## Finding a chosen band gap among crystals of space group I-4

Here the question is which of 16 crystals of space group I-4 gives a band gap of 1.2 eV. A deviation of 0.1 eV is allowed. The band gap is calculated candidate by candidate, using PBEsol in VASP. Each candidate's mean nearest-neighbour distance comes from an earlier calculation. The table gathers these values.

| candidate | mean nearest-neighbour distance (Å) |
|---|---|
| GaCu2BSe4 | 2.2002 |
| GaTlCu2S4 | 2.3125 |
| YScAg2H8 | 1.8846 |
| ScNO4 | 1.4974 |
| HgAl2Se4 | 2.4436 |
| Ga4InSb5 | 2.6665 |
| SnPbS4 | 2.4265 |
| Ga2CdTe4 | 2.6590 |
| InCu2BS4 | 2.0936 |
| ScPO4 | 1.6056 |
| Ti2SiGeO8 | 1.7671 |
| RbK2TaO8 | 1.8486 |
| ZnCdSnPbAs4 | 2.5374 |
| HfSnS4 | 2.3909 |
| CaMgMo2Se8 | 2.4181 |
| CdCuAgSiSe4 | 2.3988 |

For crystals of space group I-4, earlier results link two properties. When the mean nearest-neighbour distance is larger, the band gap is mostly smaller. The search follows this trend.

The first candidate is SnPbS4. Its band gap comes out at 0.8 eV. The value falls short. So the search moves to a smaller mean nearest-neighbour distance. Next is GaTlCu2S4, with 2.3125 Å. It yields 0.0 eV. The result for GaTlCu2S4 moved away from the target. This goes against the rule of thumb. So the mean nearest-neighbour distance is not all that counts. The search goes on. Being below the target, this pointed towards a smaller mean nearest-neighbour distance, so I took InCu2BS4 next, with a mean nearest-neighbour distance of 2.0936 Å, and got 1.2 eV. The search ends here. This crystal is the one sought.